Which of 13 crystals that contain oxygen has a minimum direct gap of 1.72 eV, within 0.20 eV? Candidates are calculated one by one, using RPBE+D3 in GPAW 26.7.0. The crystal structures were relaxed beforehand with PBE. The following table gives the known mean atomic mass for every candidate.

| candidate | structure | mean atomic mass (u) |
|---|---|---|
| AlGa3O6 | Cm | 33.2 |
| CaBHO3 | P2_1/c | 16.6 |
| Al2O3 | C2/m | 20.4 |
| Si2CO6 | C222 | 18.2 |
| NaBiO2 | C2/c | 66.0 |
| GaBiO4 | P3_121 | 57.1 |
| RbHg2BO3F2 | R32 | 64.8 |
| RbNaBi2O4 | C2 | 73.8 |
| GaAsO4 | P3_121 | 34.8 |
| Sn2CO6 | C222 | 38.4 |
| Zn3CdO4 | P3m1 | 46.6 |
| RbTlBi2O4 | C2 | 96.5 |
| SrPbO3 | Cmcm | 68.6 |

For crystals that contain oxygen, previous results indicate that the minimum direct gap is mostly smaller where the mean atomic mass is higher. The choice of the next candidate follows this trend.

1. The first calculation, for SrPbO3, yields 0.90 eV.
2. The value falls short of the target. We therefore moved to GaBiO4, whose mean atomic mass is lower at 57.1 u, and obtained 1.16 eV.
3. The last two results, joined by a straight line, point to a mean atomic mass of about 32.3 u. AlGa3O6, with 33.2 u, is the closest remaining candidate and gives 2.59 eV.
4. From the last two results, a linear estimate puts the target at a mean atomic mass of roughly 47.7 u. Among those left, Zn3CdO4 is nearest with 46.6 u. It yielded 0.26 eV.
5. The straight line through the two latest results meets the target at a mean atomic mass of about 38.2 u. Among the remaining crystals Sn2CO6, with 38.4 u, is closest, and its result is 1.73 eV.

That matches the target of 1.72 eV, so this is the crystal being looked for.